Among 9 crystals of three elements, a crystal is sought whose density of states near the Fermi level equals 0.528 states/eV per atom, within 0.020 states/eV per atom. Each candidate is calculated in turn with PBEsol+SOC in Elk. The calculations start from structures previously relaxed with r2SCAN.

The mean atomic mass is already known for every candidate and is listed below.

```
candidate          mean atomic mass (u)
CuAu2Sn (Heusler)                 144.0
V3BiSb (R-3m)                      96.7
Co2CuSn (Heusler)                  75.0
HfNi2Sn (Heusler)                 103.6
Ni2CuSn (Heusler)                  74.9
TiMoGe2 (P-6m2)                    72.3
CuPd2Sn (Heusler)                  98.8
HfPt2Sn (Heusler)                 171.8
CuAg2Sn (Heusler)                  99.5
```

Among crystals of three elements, a higher mean atomic mass has mostly gone with a lower density of states near the Fermi level in earlier results. The choice of candidate follows this.

For the first candidate, Co2CuSn, the density of states near the Fermi level comes out as 0.869 states/eV per atom.

Too high a result leads to HfNi2Sn, a candidate with a higher mean atomic mass (103.6 u). The calculation gives 0.543 states/eV per atom.

The result matches the target of 0.528 states/eV per atom within the tolerance, so this is the crystal that was looked for.